## Locating the pressure at which V2TeO2 (I4_1md) attains a target lattice parameter a

We determine the pressure at which the lattice parameter a of V2TeO2 (I4_1md) reaches 5.3071 Å to within 0.0200 Å, using PBEsol calculations in VASP 6.6.1. No settings other than 0, 5, 10 and 15 GPa were included in the calculations.

The search begins at 0 GPa, where the value is 5.7023 Å. The result to date is too high. It is established that pressure usually shortens the lattice parameters, so the search continues with 5 GPa, for which a value of 5.5129 Å is obtained. From a linear estimate through the last two points, the target should lie at roughly 10.4 GPa. At 10 GPa, the closest available setting, we obtain 5.3973 Å. A straight line through the last two runs reaches the target at approximately 13.9 GPa. The nearest available setting, 15 GPa, gives 5.3117 Å. The target is reproduced within the tolerance, and the search terminates at this point.